Among 10 crystals of space group P3m1, one with a bulk modulus of 53.15 GPa, within 1.00 GPa, was sought. Candidates were calculated one after another with SevenNet-l3i5+D3(BJ) in SevenNet.

The table below records the mean nearest-neighbour distance of each candidate, taken from earlier calculations.

```json
[
  {"candidate": "ZnHgS2", "mean nearest-neighbour distance (Å)": 2.3947},
  {"candidate": "Sn2I3Br", "mean nearest-neighbour distance (Å)": 3.1181},
  {"candidate": "Cd3HgTe2Se2", "mean nearest-neighbour distance (Å)": 2.7181},
  {"candidate": "GaIn3Se4", "mean nearest-neighbour distance (Å)": 2.6098},
  {"candidate": "LuYO3", "mean nearest-neighbour distance (Å)": 2.2395},
  {"candidate": "ZnCdSe2", "mean nearest-neighbour distance (Å)": 2.5114},
  {"candidate": "AlIn2Sb3", "mean nearest-neighbour distance (Å)": 2.7439},
  {"candidate": "TiSnSe2S2", "mean nearest-neighbour distance (Å)": 2.5499},
  {"candidate": "Mo4SeS7", "mean nearest-neighbour distance (Å)": 2.4143},
  {"candidate": "Sn3SeS5", "mean nearest-neighbour distance (Å)": 2.5999}
]
```

The choice of candidates followed a trend seen in earlier results for crystals of space group P3m1: where the mean nearest-neighbour distance was larger, the bulk modulus was mostly lower.

For GaIn3Se4, the first candidate, the result was 27.91 GPa.

The result lay below the target. The next candidate, Mo4SeS7, had a smaller mean nearest-neighbour distance (2.4143 Å) and gave 60.93 GPa.

A straight line through the last two results put the target at a mean nearest-neighbour distance of about 2.4604 Å. Of the remaining candidates, ZnCdSe2 came nearest (2.5114 Å) and gave 53.58 GPa.

This crystal met the target, so the search stopped here.